Among 12 crystals of four elements, one with a refractive index of 2.481, within 0.040, was sought. Each candidate was calculated in turn with r2SCAN in the unnamed plane-wave code.

Each candidate's minimum direct gap, known from previous calculations, is shown in the table below.

| candidate | minimum direct gap (eV) |
|---|---|
| Sr2SiGeO6 (Fm-3m) | 2.1 |
| ZnCd3Se2S2 (Cmm2) | 1.4 |
| MgZrTiO5 (Cmc2_1) | 3.8 |
| Sr2ZnWO6 (I4/m) | 3.7 |
| BeCdSeS (Pmm2) | 2.0 |
| YV2GaO8 (I-4) | 2.3 |
| ZnAlGaSe4 (I-4) | 2.5 |
| ZnSiAsP (I2_12_12_1) | 1.5 |
| ZrGePb2O6 (Amm2) | 3.1 |
| Ga3AsP2O12 (C2) | 4.7 |
| Ca2ZnWO6 (I4/m) | 3.5 |
| MgSiAsP (I2_12_12_1) | 1.6 |

For crystals of four elements, a larger minimum direct gap had mostly gone with a lower refractive index in earlier results, and this was used to decide which candidate to try. First, Ca2ZnWO6 was calculated: 2.120. This was too low, so a crystal with a smaller minimum direct gap came next: ZnAlGaSe4, whose minimum direct gap was 2.5 eV. It gave 2.479. Its result matched 2.481 within the tolerance, which made it the crystal looked for.